The biaxial strain in the (001) plane at which Sc4InN5 (I4/m) reaches a target strain normal to the plane

Which biaxial strain in the (001) plane gives Sc4InN5 (I4/m) a strain normal to the plane of 1.01 %, within 0.10 %? We address this with PBEsol calculations in VASP. Calculations are available only at -1.5, -0.75, +0.75 and +1.5 %.

Our first run uses +1.5 % and returns −0.92 %. The result to date is too low. The next step follows from the fact that a crystal that is stretched in a plane usually gets thinner across it. Setting +0.75 % gives −0.47 %.

A straight line through the last two runs reaches the target near −1.72 %. The nearest available setting is −1.5 %. It gives 0.99 %. This agrees with the target within the tolerance, and the search ends.

The table below gives every run in chronological order.

<table>
<tr><th>strain (%)</th><th>normal strain (%)</th></tr>
<tr><td>1.5</td><td>−0.92</td></tr>
<tr><td>0.75</td><td>−0.47</td></tr>
<tr><td>−1.5</td><td>0.99</td></tr>
</table>